## A search through crystals of space group P1 for a given Debye temperature

Which of 13 crystals of space group P1 has a Debye temperature of 414 K, within 10 K? We calculate the Debye temperature for one candidate at a time. Each run uses PET-MAD-S 1.6 in UPET. The table below lists the candidates with their known mean atomic mass.

| candidate | mean atomic mass (u) |
|---|---|
| Zn2CdHg3Te6 | 134.21 |
| ZnAu2GeTe2Se2 | 118.14 |
| Hg2GeSnSb3P | 123.60 |
| Si4Ge4SnPb3 | 95.26 |
| Ga2In2SbAsP2 | 78.46 |
| CuAsN2 | 41.62 |
| Ga2In6Te6SeS | 106.56 |
| Li2ZnGeTe2Se2 | 70.63 |
| Sc4AlGa2BN8 | 29.32 |
| GaInAu2S6 | 77.08 |
| Ba2SeS3 | 74.97 |
| ZrZnCu2Se3S | 69.08 |
| Zn2Si2SbAsP2 | 55.70 |

We know something about crystals of space group P1 from earlier results. When their mean atomic mass rises, their Debye temperature mostly falls. So a candidate with a higher mean atomic mass likely has a lower Debye temperature. The first calculation is for Li2ZnGeTe2Se2. It gives 205 K. The result is below the target. The next candidate should have a lower mean atomic mass. We take Sc4AlGa2BN8, whose mean atomic mass is 29.32 u. It gives 666 K. The last two results give a linear estimate. The target should lie at a mean atomic mass of about 51.90 u. Among those left, Zn2Si2SbAsP2 is closest at 55.70 u. It yields 383 K. Draw a straight line through the last two points. It meets the target at a mean atomic mass of about 52.81 u. We take CuAsN2, with 41.62 u, which gives 417 K. This crystal meets the tolerance. The search ends after four runs.